### Setting pressure to reach a given density in GaAs (zinc blende)

At which pressure does GaAs (zinc blende) have a density of 5.708 g/cm³, within 0.020 g/cm³? To be answered by Tersoff calculations in LAMMPS. Runs are available only at 0, 2, 4 and 6 GPa.

Start at 4 GPa. Result: 5.585 g/cm³. 6 GPa was chosen next because pressure raises the density and the value so far is too low. It gives 5.704 g/cm³. This is within the tolerance around the target of 5.708 g/cm³, so the search ends here after two runs.